Goal: a substitution energy of 0.87 eV, within 0.20 eV, among 9 antimony-doped crystals that contain oxygen. The substitution energy comes from PET-OMat-S calculations in UPET, one candidate at a time. For each candidate, the table below lists the change in volume per atom from earlier calculations.

```
candidate	crystal structure	defect	change in volume (%)
Zn3CdSO3	Pm	Sb-doped, +1.5% biaxial strain in the (001) plane, cell of 32 atoms	1.03
Zr3SiO8	Cmmm	Sb-doped, cell of 24 atoms	0.57
Ag5Pb2O6	P-31m	Sb-doped, cell of 26 atoms	-0.29
YScSi2O7	C2	Sb-doped, cell of 33 atoms	3.22
PbTiO3	I4/m	Sb-doped, cell of 40 atoms	-0.09
ZrHfGe2O8	I-4	Sb-doped, cell of 24 atoms	3.53
SrSiO3	cubic perovskite	Sb-doped, cell of 40 atoms	6.11
LaAsO4	I4_1/a	Sb-doped, cell of 60 atoms	0.85
Si2GeSnO8	Immm	Sb-doped, cell of 48 atoms	-0.37
```

The choice is guided by earlier results for antimony-doped crystals that contain oxygen. In these, crystals with a larger change in volume per atom mostly also have a higher substitution energy.

I start with Sb-doped LaAsO4, which gives 0.37 eV. The result is below the target. I turn to a crystal with a larger change in volume per atom, Sb-doped Zn3CdSO3 (1.03 %), which gives 0.78 eV. That matches the target of 0.87 eV, and the search stops after two runs.